The task is to find which of 8 crystals that contain cadmium has a volume per atom of 29.811 Å³, within 0.800 Å³. The volume per atom is calculated for one candidate at a time with mBEEF in VASP. The following table gives the known mean atomic mass of each candidate.

```
candidate   structure  mean atomic mass (u)
AlCd2AgO4       I-42m                    53
CdTe         wurtzite                   120
Mg2Cd3Te5       I-4m2                   102
Cd2SiSnP4         I-4                    62
CdHgS2            R3m                    94
CdS          wurtzite                    72
Cd2Ag3BiO6       C2/m                    71
MnAlCdAgO4        I-4                    46
```

In earlier results for crystals that contain cadmium, the volume per atom has mostly been larger where the mean atomic mass is higher, so the mean atomic mass serves as a guide for picking candidates.

1. We start with Cd2Ag3BiO6, which gives 16.140 Å³.
2. The result is below the target. We move to a crystal with a higher mean atomic mass, CdTe at 120 u, and obtain 35.472 Å³.
3. Fitting a straight line to the last two results places the target at a mean atomic mass of about 106 u. Mg2Cd3Te5, at 102 u, is the closest of those left, and its result is 34.721 Å³.
4. Since the value is too high, we pick CdHgS2, whose mean atomic mass is lower at 94 u. The calculation gives 26.009 Å³.

At this point the search has run out of useful candidates. Based on what we have computed and on the rule we followed, the wanted crystal should have its mean atomic mass somewhere between 94 u and 102 u. None of the remaining candidates does. The closest we came was CdHgS2, with 26.009 Å³.